For ZnS (R3m), the aim is to find the strain along [1-100] under uniaxial stress at which the mean nearest-neighbour distance comes to 2.3035 Å within 0.0010 Å. Calculations with LDA, carried out in SIESTA, settle the matter. At our disposal are runs at the settings -4.5, -3, -1.5 and 0 % and at no others, and it is within this set that the answer has to be found.

At 0 %, the starting point, the result is 2.3117 Å. It is known that stretching a crystal usually moves its atoms apart. With the current value too high, this fixes the side on which the search must continue, and the run with -1.5 % returned 2.3031 Å. The value is within the tolerance, so the search stops at this point.